How to pick, from crystals of space group Pm, a crystal with a given volume per atom

Our question is which of 16 crystals of space group Pm has a volume per atom of 18.5 Å³, allowing a tolerance of 0.5 Å³. We calculate the volume per atom with PBEsol in the unnamed plane-wave code, one candidate after another. Before calculating anything, we collect the known mean atomic mass of every candidate in a table.

| candidate | mean atomic mass (u) |
|---|---|
| AlGaIn2As4 | 78.25 |
| ZrNbW2Si4 | 83.02 |
| Ni4SiGe3 | 60.09 |
| Al3Ga4InSbAs7 | 70.05 |
| Mg3CdTe4 | 86.97 |
| Ag5AuSn2 | 121.72 |
| Ta3NbO10 | 56.84 |
| CoNi3Si3Ge | 48.99 |
| Ni7PdSi4Ge4 | 57.51 |
| GaSbPN | 59.12 |
| CoHg3O4 | 90.59 |
| Ti4Ni3IrSi4 | 56.01 |
| AlGa2InAs4 | 72.62 |
| Ti3Al2Ni3 | 46.71 |
| Si5GeP8 | 32.92 |
| Sc3AlN4 | 27.23 |

A helpful pattern comes from earlier results for crystals of space group Pm: when the mean atomic mass is higher, the volume per atom is mostly larger too. We use this to decide where to look. We begin with Ti3Al2Ni3, whose volume per atom comes out as 13.3 Å³. This is too low, so we next try a crystal with a higher mean atomic mass: AlGa2InAs4, whose mean atomic mass is 72.62 u. It gives 24.0 Å³. From a linear estimate based on the last two results, the target lies at a mean atomic mass of about 59.30 u. Among those left, GaSbPN is nearest (59.12 u) and gives 18.5 Å³. That is close enough to 18.5 Å³, which makes this crystal the one we wanted. We needed three runs to find it.